Here 11 crystals of space group P4/nmm are screened for a density of 4.890 g/cm³, within 0.200 g/cm³. The density of each candidate is computed separately with LDA in the unnamed plane-wave code.

The mean atomic mass of each candidate is already known and listed below.

```
candidate,mean atomic mass (u)
TiCd,80.14
BaMgAsF,63.89
LaAuSb2,144.85
BiBrO,101.63
ZnSe,72.18
CdS,72.23
BiClO,86.81
LaRuSi,89.36
SrCu2Sb2,91.65
Ta2Se,146.96
SnO,67.35
```

Earlier results for crystals of space group P4/nmm show that those with a higher mean atomic mass mostly have a higher density. This guides the choice of candidates.

1. The search starts with SrCu2Sb2, which gives 7.244 g/cm³.
2. Since the result is too high, BaMgAsF is chosen next for its lower mean atomic mass of 63.89 u. It yields 4.896 g/cm³.

This crystal is therefore the one that was sought.